Which strain along [100] under uniaxial stress brings the minimum direct gap of Li4PbSe2I2 (P4/mmm) to 1.30 eV, give or take 0.01 eV? Runs with mBJ in VASP settle it. These calculations start from structures that had already been relaxed with PBE. The available runs cover 0, +1.2, +2.4 and +3.6 % and nothing in between.

Starting from +1.2 %, the calculation gives 1.40 eV. The result lies above the target, and one run cannot tell whether to raise or lower the setting. A second run at 0 % probes this and gives 1.45 eV.

The last two results, joined by a straight line, suggest about +3.6 %. At +3.6 %, the nearest setting on offer, the value is 1.30 eV. This lies close enough to the target to end the search.